# Al2O3 (R-3c): search over share of Al replaced by Ga for a target maximum zone-centre vibration frequency

Using r2SCAN in VASP, I vary the share of Al replaced by Ga until the maximum zone-centre vibration frequency of Al2O3 (R-3c) is 729 cm⁻¹ to within 3 cm⁻¹. I can only run the calculations at 0, 25, 50, 75 and 100 %.

I started at 100 % and got 699 cm⁻¹.
My starting point was already at the end of the range, and the result there was too low. That leaves only one direction to go, so the next run was 75 %, which gave 715 cm⁻¹.
By a straight line through the last two results, the target lies at about 53 %. I ran the nearest setting, 50 %, and got 731 cm⁻¹.
This is within tolerance, so the search ends after three runs.